### Among films with (100) faces that contain oxygen: a crystal with a specified electron affinity

Among 13 films with (100) faces that contain oxygen, the task is to find a crystal whose electron affinity is 2.965 eV to within 0.100 eV. The electron affinity is calculated with r2SCAN, in GPAW, candidate by candidate.

The table sets out the band gap of every candidate, as known from earlier calculations.

<table>
<tr><th>candidate</th><th>crystal structure</th><th>film</th><th>band gap (eV)</th></tr>
<tr><td>Mg2Ge3O8(100)</td><td>C2/m</td><td>9.7 Å</td><td>3.96</td></tr>
<tr><td>ZrHfTi2O8(100)</td><td>Imm2</td><td>10.1 Å</td><td>2.11</td></tr>
<tr><td>ZrSO(100)</td><td>P4/nmm</td><td>7.2 Å</td><td>2.20</td></tr>
<tr><td>SiO2(100)</td><td>C222_1</td><td>4.3 Å</td><td>6.48</td></tr>
<tr><td>BiPO4(100)</td><td>Cmcm</td><td>10.5 Å</td><td>3.67</td></tr>
<tr><td>Cd2Sn3O8(100)</td><td>C2/m</td><td>10.6 Å</td><td>2.26</td></tr>
<tr><td>MgSb2O6(100)</td><td>P4_2/mnm</td><td>9.5 Å</td><td>2.38</td></tr>
<tr><td>Sr2HfSnO6(100)</td><td>I4/m</td><td>11.4 Å</td><td>3.27</td></tr>
<tr><td>HfTiO4(100)</td><td>Pmma</td><td>7.8 Å</td><td>2.81</td></tr>
<tr><td>ZrHfO4(100)</td><td>Cmmm</td><td>13.7 Å</td><td>4.18</td></tr>
<tr><td>ZrSiGe2O8(100)</td><td>Cmmm</td><td>9.3 Å</td><td>1.46</td></tr>
<tr><td>ZnSn2O3(100)</td><td>C2/m</td><td>8.9 Å</td><td>2.20</td></tr>
<tr><td>PbHBrO(100)</td><td>Pnma</td><td>3.6 Å</td><td>3.06</td></tr>
</table>

Earlier results for films with (100) faces that contain oxygen show that those with a larger band gap mostly have a smaller electron affinity, which guides the choice.

1. First comes HfTiO4(100). Its electron affinity is 4.233 eV.
2. Above target. Next is Mg2Ge3O8(100), whose band gap is larger, at 3.96 eV. It returns 1.692 eV.
3. The straight line through the two latest results meets the target at a band gap near 3.38 eV. The next candidate, Sr2HfSnO6(100) (3.27 eV), returns 3.059 eV.

Close enough to 2.965 eV, so this crystal is the one looked for.